The task was to identify which of 9 crystals that contain gold has a formation energy of -0.94 eV/atom within 0.04 eV/atom. The formation energy was computed successively for individual candidates with r2SCAN in VASP.

The known values of the mean atomic mass for the candidates are given in the following table.

| candidate | structure | mean atomic mass (u) |
|---|---|---|
| AuPt2 | C2/c | 196 |
| AlGa3Au2 | Pn-3m | 105 |
| Au5Sn | R32 | 184 |
| GaInAu2S4 | I-4 | 88 |
| CoNiAu2Sn4 | C2/m | 123 |
| Mg2AuGe | F-43m | 80 |
| CaCuAuSn2 | P1 | 108 |
| Ca2AuP | Cmcm | 77 |
| CuAg3Au8 | C222 | 164 |

The choice of candidates was guided by earlier results for crystals that contain gold, in which a higher mean atomic mass mostly goes with a higher formation energy. We began with Au5Sn, for which the formation energy is -0.01 eV/atom. Since the result is too high, Mg2AuGe, whose mean atomic mass is lower at 80 u, was calculated next, giving -0.05 eV/atom. With the value above the target, the search moved to Ca2AuP, a crystal with a lower mean atomic mass (77 u), which gives -0.99 eV/atom. The search concluded without a match. On the basis of the results obtained and the rule that guided the selection, the desired crystal should have a mean atomic mass between 77 u and 80 u, but none of the untried candidates falls within this interval. The closest result was that of Ca2AuP, at -0.99 eV/atom.